SiO2 (rutile): finding the biaxial strain in the (001) plane that gives a chosen strain normal to the plane

Which biaxial strain in the (001) plane brings the strain normal to the plane of SiO2 (rutile) to 1.0 %, within 0.1 %? Calculations with rev-vdW-DF2, carried out in VASP 6.6.1, settle this. Runs are possible at -2, -1, +1 and +2 % and at no other setting.

Starting at -1 %, we obtain 0.5 %. At this stage the value is too low. Because a crystal that is stretched in a plane usually gets thinner across it, the search moves to -2 %. The result is 1.1 %. This meets the target of 1.0 % within the tolerance. The search stops after two runs. Interpolation puts the setting for exactly 1.0 % at about -1.83 %.